Setting the volume per atom of ZnHgS2 (P6_3mc) through the choice of strain along [11-20] under uniaxial stress

At which strain along [11-20] under uniaxial stress does the volume per atom of ZnHgS2 (P6_3mc) come to 22.38 Å³, within 0.01 Å³? This is determined with Stillinger-Weber in LAMMPS. Computations were restricted to 0, +0.8, +1.6 and +2.4 %.

A first run at 0 % gives 22.32 Å³. The value so far is too low. Since stretching a crystal usually gives it more volume, the next setting is +0.8 %, which gives 22.37 Å³. This is within tolerance of the target, and the search ends.